**Search over strain along [010] under uniaxial stress for a chosen mean nearest-neighbour distance of AlGaAsP (Pmm2)**

The question was at which strain along [010] under uniaxial stress the mean nearest-neighbour distance of AlGaAsP (Pmm2) would be 2.403 Å, with a tolerance of 0.001 Å. It was answered by runs with GFN1-xTB in tblite. At no setting other than -2.4, -1.6, -0.8 and 0 % was a run possible.

At 0 %, the starting point, the result was 2.406 Å. It was known that stretching a crystal usually moves its atoms apart. As the value was too high, -0.8 % was chosen next, and it gave 2.403 Å. This met the tolerance, and the search stopped after two runs.